The question is which pressure brings the lattice parameter a of CdTe (wurtzite) to 4.4443 Å within 0.0090 Å. I calculate this with r2SCAN in GPAW 26.7.0. I can give results for 0, 1.5, 3, 4.5 and 6 GPa only, since these are the settings at which runs are possible.

The first run, at 0 GPa, gives 4.6180 Å. Because pressure usually shortens the lattice parameters and the current value is too high, the next setting to try is 3 GPa. It gives 4.5172 Å. The last two runs, joined by a straight line, point to about 5.2 GPa. I take 4.5 GPa as the nearest setting and obtain 4.4761 Å. From a straight line through the last two points, the target should lie at about 5.7 GPa. The closest setting I can use is 6 GPa, and it gives 4.4383 Å. It meets the target of 4.4443 Å within the tolerance, so I made no further runs.